Runs with PBEsol in the unnamed plane-wave code are used to determine the biaxial strain in the (001) plane at which KTaO3 (cubic perovskite) has a mean nearest-neighbour distance of 2.126 Å, within 0.002 Å. Calculations are available only at -3, -2, -1 and 0 %.

The search begins at -1 %, which gives 2.142 Å. At this stage the result is too high. It is known that stretching a crystal usually moves its atoms apart, so the search moved to -3 %, which gave 2.109 Å. A linear estimate from the last two runs puts the target at roughly -2.0 %. The closest setting available is -2 %, and it gives 2.125 Å. This meets the target within the tolerance, so the search is complete after three runs.